# Which of the crystals that contain sulfur has the wanted band gap?

Out of 13 crystals that contain sulfur, which one has a band gap of 3.965 eV (within 0.100 eV)? To find out, we calculated the band gap for the candidates one after the other, using r2SCAN+D4 in VASP 6.6.1. The structures we used were relaxed beforehand with a different method, r2SCAN.

The table below lists the mean atomic mass of each candidate, which we already know.

| candidate | mean atomic mass (u) |
|---|---|
| Ag3PS4 (I-42m) | 60.35 |
| CdS (rock salt) | 72.23 |
| MgCdTeS (P3m1) | 74.09 |
| NaHS (P2_1/m) | 18.69 |
| Mg5Cd6HgTe6S6 (P31m) | 81.44 |
| Cd2SeS (P4/nmm) | 83.96 |
| Cd2TeS (P4/mmm) | 96.12 |
| Zn3Se2S (P-3m1) | 64.36 |
| HgS (wurtzite) | 116.33 |
| CdHgTeS (R3m) | 118.16 |
| MgZn4S5 (I-4) | 44.61 |
| MgHg7Se2S6 (P3m1) | 111.17 |
| Hg2TeS (R3m) | 140.21 |

For crystals that contain sulfur, a higher mean atomic mass usually goes along with a smaller band gap, based on earlier results. This helped us choose the next candidate.

For Cd2TeS, our first candidate, we get a band gap of 0.000 eV.

This is too low, so next we tried a crystal with a lower mean atomic mass: NaHS, whose mean atomic mass is 18.69 u. It gives 4.021 eV.

That is close enough, so this is the one.